**Finding a desired minimum direct gap among crystals that contain aluminium**

Target: a minimum direct gap of 0.786 eV, within 0.080 eV. Candidates: 8 crystals that contain aluminium. Method: PBEsol+SOC in VASP 6.6.1, one candidate per run. Structural relaxation was done separately, with PBEsol. For each candidate, the known mean atomic mass is given below.

```
candidate,structure,mean atomic mass (u)
AlAs,wurtzite,51
AlInAs2,P-4m2,73
NbAlC2,P6_3mc,36
AlN,wurtzite,20
Al3AsP2,P3m1,36
AlSb,wurtzite,74
AlP,wurtzite,29
InAlSb2,P-4m2,96
```

This trend holds for crystals that contain aluminium in earlier results: a higher mean atomic mass mostly means a smaller minimum direct gap. It guides the next choice.

For AlP, the first candidate, the minimum direct gap is 2.318 eV. This is too high, so a crystal with a higher mean atomic mass is next: AlAs, with 51 u. It gives 1.609 eV. Linear estimate: a mean atomic mass of about 77 u. Nearest remaining candidate: AlSb, at 74 u. Result: 0.756 eV. It meets the target within the tolerance. The search ends after three runs.